# Finding the biaxial strain in the (001) plane at which Ti3WSe5S3 (Pm) reaches a target volume per atom

Here the biaxial strain in the (001) plane is varied until the volume per atom of Ti3WSe5S3 (Pm) comes to 19.868 Å³, allowing 0.030 Å³ either way. Each run is a PBE+D3(BJ) calculation in GPAW 26.7.0. Only the following settings can be run: 0, +0.75, +1.5 and +2.25 %.

A first run at 0 % comes out at 19.669 Å³. The value so far is too low. Since stretching a crystal usually gives it more volume, the next setting to try is +1.5 %, which gives 20.088 Å³. A linear estimate based on the last two runs suggests +0.71 %. The closest setting is +0.75 %, and the calculation there gives 19.879 Å³. This result is close enough to 19.868 Å³, and the search ends after three runs.

For reference, the table below lists every run from above in the order they were run.

\begin{tabular}{lr}
\hline
strain (\%) & volume per atom (Å³) \\
\hline
0 & 19.669 \\
1.5 & 20.088 \\
0.75 & 19.879 \\
\hline
\end{tabular}